The question is which of 13 crystals of space group R3m that contain phosphorus has a volume per atom of 23.5 Å³, within 0.2 Å³. Candidates were calculated one after another with MACE-MPA-0 using MACE 0.3.16.

Known values of mean atomic mass for the candidates are given in the table.

| candidate | mean atomic mass (u) |
|---|---|
| Al2SbP | 52 |
| CuPS2 | 40 |
| InBAsP | 58 |
| Al2Ga2As3P | 56 |
| Al3GaIn3P7 | 51 |
| Al7As3P4 | 38 |
| Ga4SbAsP2 | 67 |
| Ga4As3P | 67 |
| Ga4AsP2N | 54 |
| Al4AsP2N | 32 |
| Ca3SbPO8 | 31 |
| In5As2P3 | 82 |
| In4AsP2N | 76 |

Among crystals of space group R3m that contain phosphorus, a higher mean atomic mass has been found in earlier results to go mostly with a larger volume per atom, and the choice of candidates was guided accordingly.

1. The calculation for Ga4AsP2N, taken first, gave 19.2 Å³.
2. As the value fell short of the target, In4AsP2N, whose mean atomic mass is higher at 76 u, was calculated next and gave 24.4 Å³.
3. Too high a result led to the choice of a crystal with a lower mean atomic mass, namely Ga4SbAsP2 (67 u), which yielded 23.6 Å³.

This crystal is thus the one that was looked for, and no further candidates were calculated.